Among 11 crystals that contain vanadium, we look for an elastic constant C11 of 718 GPa, allowing a tolerance of 10 GPa. The elastic constant C11 is computed with r2SCAN in the unnamed code, one candidate at a time.

The formation energy of each candidate is known from earlier calculations and is listed in the following table.

```
candidate        formation energy (eV/atom)
HfV3N4 (P4/mmm)                     -1.2764
VB2 (P6/mmm)                        -0.7752
V3Ni (Pm-3n)                        -0.1678
Hf2VCN2 (P3m1)                      -1.4216
TaV2N3 (R32)                        -1.3290
TaVC2 (P4/mmm)                      -0.6165
HfVWC2 (R3m)                        -0.5158
TaVC2 (P-3m1)                       -0.3306
TiV2MoN4 (P3m1)                     -1.1569
V7Co (I4/mmm)                       -0.0738
ZrVC2 (P-6m2)                       -0.4674
```

Earlier results for crystals that contain vanadium show a tendency for the elastic constant C11 to be lower when the formation energy is higher. This is used to guide the selection.

A first calculation for TaVC2 (P4/mmm) yields 620 GPa. With the result below the target, we continue with VB2, whose formation energy is lower at -0.7752 eV/atom. It gives 719 GPa. No further crystals need to be examined, since this one meets the target within the tolerance.